Tuning the density of Co3NiSi4 (R3) by pressure

Which pressure gives Co3NiSi4 (R3) a density of 6.39 g/cm³? The tolerance is 0.03 g/cm³. Runs with GFN1-xTB in tblite settle this. Each run must use one of the settings 0, 4, 8 and 12 GPa.

Run one is at 0 GPa. It gives 6.18 g/cm³. It is known that pressure raises the density. The value reached so far is too low. The next run therefore uses 8 GPa. Its result is 6.46 g/cm³. The target lies between the results at 0 GPa and 8 GPa. The next run is at 4 GPa, between the two. It gives 6.33 g/cm³. The settings 4 GPa and 8 GPa are neighbours among those available. The target of 6.39 g/cm³ lies between their results. Neither result is within the tolerance. The closer of the two is 4 GPa, with 6.33 g/cm³. A straight line between the two results reaches the target at about 5.8 GPa.

The following table records each run described above, from first to last.

```json
[
  {"pressure (GPa)": 0, "density (g/cm³)": 6.18},
  {"pressure (GPa)": 8, "density (g/cm³)": 6.46},
  {"pressure (GPa)": 4, "density (g/cm³)": 6.33}
]
```